Matching a target effective hole mass within crystals that contain zinc

Among 12 crystals that contain zinc, we look for one with an effective hole mass of 0.57 mₑ within 0.03 mₑ, calculating candidates one at a time with r2SCAN in VASP. Before the calculations, each structure was relaxed with PBEsol.

From earlier calculations, the candidates have the following band gaps.

| candidate | structure | band gap (eV) |
|---|---|---|
| MgZnSe2 | Pmc2_1 | 2.54 |
| Mg2ZnCdS4 | Cm | 2.74 |
| Mg3ZnCd4Te8 | I-4m2 | 1.82 |
| ZnSe | wurtzite | 2.01 |
| Mg2ZnCdSe4 | P3m1 | 1.85 |
| MgZn2Al2Si3N8 | Pm | 2.55 |
| MgZn5O6 | R3 | 1.65 |
| Zn2HgSe2S | I-4m2 | 0.90 |
| MgZnAl4O8 | F-43m | 5.22 |
| ZnAl2SnN4 | Pm | 1.22 |
| Zn2HgTe3 | I-4m2 | 0.93 |
| La2ZrZnO6 | R-3 | 4.32 |

Earlier results for crystals that contain zinc show that those with a larger band gap mostly have a larger effective hole mass, which guides the choice.

For the first candidate, Zn2HgTe3, the effective hole mass is 0.16 mₑ.

This is too low, so a crystal with a larger band gap follows: MgZn2Al2Si3N8 (2.55 eV), which gives 0.99 mₑ.

The straight line through the last two results reaches the target near a band gap of 1.73 eV. The nearest candidate left is MgZn5O6 (1.65 eV), with 0.72 mₑ.

Linearly, the last two results point to a band gap of about 1.15 eV. Among the remaining candidates, ZnAl2SnN4 (1.22 eV) is closest. It gives 0.60 mₑ.

It is thus the crystal sought, identified after four runs.